The question is at which biaxial strain in the (10-10) plane the minimum direct gap of AlInO3 (P6_3/mmc) reaches 4.17 eV, within 0.01 eV. We answer it with HSE06@PBE calculations in GPAW. The structures weren't relaxed again. They had been relaxed with PBE before. We can only run the calculation at a fixed set of settings, namely -1, 0, +1 and +2 %.

Starting at 0 %, the result is 4.08 eV. The result is too low. To find out which direction helps, we make a second run at +2 %, which comes out at 3.89 eV. A straight line through the last two results hits the target at roughly -0.9 %. The nearest setting to that is -1 %, which gives 4.17 eV. That meets the target of 4.17 eV within the tolerance. The search took three runs in total.